Target density among crystals of two elements

Among 9 crystals of two elements, the workflow seeks one with a density within 0.4 g/cm³ of 12.7 g/cm³, calculating the density with PBE in VASP 6.6.1 for one candidate at a time.

Candidates and their known mean atomic mass:

```
candidate           mean atomic mass (u)
InSe3 (Cu3Au type)                 87.93
Al5P2 (Pmmm)                       28.12
ScTa2 (P6/mmm)                    135.62
SiO2 (Cmc2_1)                      20.03
Si2Ge (P-4n2)                      42.93
Ta3Ag (P4/mmm)                    162.68
MnSi4 (P6/mmm)                     33.46
HfO3 (I4/mmm)                      56.62
Hf5F (P-6m2)                      151.91
```

In earlier results on crystals of two elements, mean atomic masses and densities mostly rise together, a higher mean atomic mass going with a higher density. The search relies on this.

The search starts with Ta3Ag, whose density comes out as 15.1 g/cm³.

Since the value is too high, the next candidate is ScTa2, whose mean atomic mass is lower (135.62 u). Result: 11.3 g/cm³.

The linear estimate from the last two results is a mean atomic mass of about 145.59 u. The closest candidate left is Hf5F, at 151.91 u, which gives 12.7 g/cm³.

This crystal is the one sought, and the search ends.